**Adjustment of biaxial strain in the (001) plane to reach a set band gap for LaYTa2O8 (C2)**

This search determined the biaxial strain in the (001) plane at which the band gap of LaYTa2O8 (C2) equalled 4.05 eV within 0.01 eV, using PBE in VASP 6.6.1. Calculations could be carried out only at -0.75, 0, +0.75 and +1.5 %.

At 0 %, the starting point, the result was 4.08 eV. With the result too high and no direction yet known, the next run was placed at -0.75 %. It gave 4.05 eV. This met the tolerance, and the search stopped after two runs.